**A search among crystals that contain silicon for a wanted value of effective hole mass**

To find an effective hole mass of 2.903 mₑ, within 0.050 mₑ, among 11 crystals that contain silicon, I ran PBE+D3(BJ) calculations in the unnamed plane-wave code for one candidate after another. The minimum direct gap of each candidate is known from earlier calculations and is listed below.

| candidate | structure | minimum direct gap (eV) |
|---|---|---|
| LiSiH3O3 | Pna2_1 | 4.9 |
| SiGeN2 | P3m1 | 1.5 |
| SiGe5AsP5 | Cm | 0.4 |
| SiSeS | P3m1 | 1.5 |
| SiGeP2 | Cm | 0.4 |
| SiGeP2 | P3m1 | 1.1 |
| TiSiS4 | P-4m2 | 1.2 |
| GeSiC2 | P-6m2 | 1.5 |
| SiS2 | P2_1/c | 3.1 |
| SiS2 | Ibam | 3.0 |
| SiPbN2 | P3m1 | 1.3 |

Earlier results for crystals that contain silicon show that those with a larger minimum direct gap mostly also have a larger effective hole mass, and this is used to guide the choice of candidates.

The first candidate is TiSiS4, with a calculated effective hole mass of 1.053 mₑ. That is too low, so the next candidate should have a larger minimum direct gap: LiSiH3O3, at 4.9 eV. It gave 2.900 mₑ. This crystal is accordingly the one that was being looked for, and no further candidates need to be examined.